Calculations with PET-OMat-S in UPET 0.3.1, one candidate at a time, are to find which of 9 mercury-doped crystals that contain nitrogen has a substitution energy of 2.583 eV within 0.100 eV.

For each candidate the distance to the site's neighbours is known from earlier calculations and appears in the following table.

| candidate | crystal structure | defect | mean distance to neighbours (Å) |
|---|---|---|---|
| Sc3InN4 | I4/mmm | Hg-doped, cell of 32 atoms | 2.390 |
| Al3Ga5N8 | P3m1 | Hg-doped, cell of 48 atoms | 2.236 |
| AlGa2N3 | P6_3mc | Hg-doped, cell of 36 atoms | 2.250 |
| Ga2CdGeN4 | I-4 | Hg-doped, +1.5% biaxial strain in the (001) plane, cell of 32 atoms | 2.266 |
| Al2GaN3 | Cmc2_1 | Hg-doped, cell of 24 atoms | 2.212 |
| Al5Ga2InN8 | P-42m | Hg-doped, cell of 32 atoms | 2.224 |
| Al2PN | P3m1 | Hg-doped, −0.5% biaxial strain in the (0001) plane, cell of 36 atoms | 2.454 |
| Al3GaIn2N6 | P3m1 | Hg-doped, cell of 36 atoms | 2.289 |
| Sc5In2N7 | Immm | Hg-doped, cell of 28 atoms | 2.433 |

Earlier results for mercury-doped crystals that contain nitrogen show that those with a larger distance to the site's neighbours mostly have a lower substitution energy. The choice of candidate follows this rule.

Starting with Hg-doped AlGa2N3, the result is 4.713 eV.

Since the result lies above the target, the next candidate should have a larger distance to the site's neighbours. The choice is Hg-doped Sc3InN4 (2.390 Å), giving 2.971 eV.

A linear estimate from the last two results places the target near a distance to the site's neighbours of 2.421 Å. The closest remaining candidate is Hg-doped Sc5In2N7 (2.433 Å), which gives 2.940 eV.

Since the result is too high, Hg-doped Al2PN is taken next, with its larger distance to the site's neighbours of 2.454 Å. It gives 2.341 eV.

After four runs, the search closes without a match. The guiding rule and the data gathered point to a distance to the site's neighbours between 2.433 Å and 2.454 Å, but none of the remaining candidates lies there. The nearest value obtained was that of Hg-doped Al2PN, at 2.341 eV.